Picking a crystal from films with (100) faces by its ionisation energy

Which of 11 films with (100) faces had an ionisation energy of 9.06 eV, within 0.10 eV? To find out, we calculated the ionisation energy of one candidate at a time, using r2SCAN in VASP. Before these calculations, the crystal structures had been relaxed with PBE.

Earlier calculations had given us the band gap for each candidate. The table below lists them.

```
candidate        crystal structure             film  band gap (eV)
MgBe2Pb2S5(100)               C2/m           12.9 Å           1.12
Al4N3F3(100)                    C2           16.4 Å           2.07
SnPbSe2(100)                P4/nmm            8.7 Å           1.01
BiSbSe3(100)                  Pnma           17.4 Å           1.18
GaIn2Sb2As(100)               Imm2            8.9 Å           1.00
ScAlO3(100)                   C2/m           12.5 Å           4.74
Cs2SnCl6(100)                Fm-3m            3.8 Å           3.45
TiSiO4(100)                   Cmmm           12.6 Å           1.73
SiGe5(100)                    Imm2  8.1 Å, H-capped           1.33
SiO2(100)                   rutile           14.8 Å           5.34
TiO2(100)                   rutile           13.9 Å           2.57
```

Among films with (100) faces, a larger band gap had mostly gone together with a higher ionisation energy in earlier results. This pattern helped us decide which candidate to try.

1. Our first calculation was for ScAlO3(100), which gave 6.77 eV.
2. The last value was too low, so we looked for a larger band gap. With 5.34 eV, SiO2(100) fit, and it gave 9.01 eV.

That was close enough, and we had found the crystal we were after.